# Finding the share of Se replaced by Te at which AlCuSeS (P-4) reaches a target volume per atom

Target: a volume per atom of 20.03 Å³ for AlCuSeS (P-4), within 0.10 Å³. Setting to vary: share of Se replaced by Te. Each value is calculated with r2SCAN in GPAW 26.7.0. The setting is limited to a fixed set. It can take 0, 25, 50, 75 and 100 %, and nothing in between.

First run: 100 %. Result: 22.68 Å³. The first run used the setting at one end of the range, and its value came out too high. Only settings on one side remain, so 50 % is next. It gives 21.32 Å³. The linear estimate from the last two runs is about 3 %. We take 0 %, the closest available setting. The result is 20.04 Å³. The tolerance is met, and no further run is needed.

The table lists all runs described above, in the order they were made.

| share replaced (%) | volume per atom (Å³) |
|---|---|
| 100 | 22.68 |
| 50 | 21.32 |
| 0 | 20.04 |